For ZrHf2TiO8 (Cm), the biaxial strain in the (010) plane is sought at which the mean nearest-neighbour distance equals 1.9833 Å to within 0.0020 Å. The calculations use r2SCAN in VASP. Runs may be made at -3, -2, -1 and 0 %. No other settings are possible.

The search begins at 0 %, with a result of 2.0062 Å. It is known that stretching a crystal usually moves its atoms apart. With the current value too high, this points to -2 % as the next setting, which gives 1.9842 Å. Since this is within the tolerance, the search is closed, having taken two runs in total.